Among 15 crystals that contain zinc, one with an effective electron mass of 0.115 mₑ, within 0.020 mₑ, is sought. Calculations use PBEsol in the unnamed plane-wave code, for one candidate at a time.

For each candidate, the band gap is known from earlier work. The table collects these results.

```
candidate      structure  band gap (eV)
Li2ZnSiSe2S2          C2            2.2
MgZnSiGeP4           I-4            1.2
ZnSi2GeO7             C2            3.6
ZnBeTe2           Pmc2_1            1.6
ZnSiO3              Pbcm            3.5
MgZnCd2TeS3           Pm            1.1
Ca3Zn2CdSe3S3       P31m            1.5
Zn2AlAgSe2S2        Fmm2            1.4
ZnAlCuSe3             Cm            0.6
Zn2AlGa2InO8        C2/m            2.2
Zn2GaCuS4          I-42m            1.3
K2MgZnF6           Fm-3m            5.6
BaZnF4            Cmc2_1            4.6
Mg2Zn2TeSe3          R3m            0.4
MgZnIn4O8          F-43m            1.6
```

Earlier results for crystals that contain zinc show that those with a larger band gap mostly have a larger effective electron mass. This guides the choice of candidate.

1. The search begins with Zn2AlGa2InO8, which gives an effective electron mass of 0.243 mₑ.
2. Too high. The next candidate should have a smaller band gap. MgZnCd2TeS3, at 1.1 eV, gives 0.152 mₑ.
3. From the last two results, a linear estimate gives a band gap of about 0.7 eV. Among the remaining crystals, ZnAlCuSe3 is nearest, at 0.6 eV. The calculation gives 0.095 mₑ.

This is the crystal that was sought.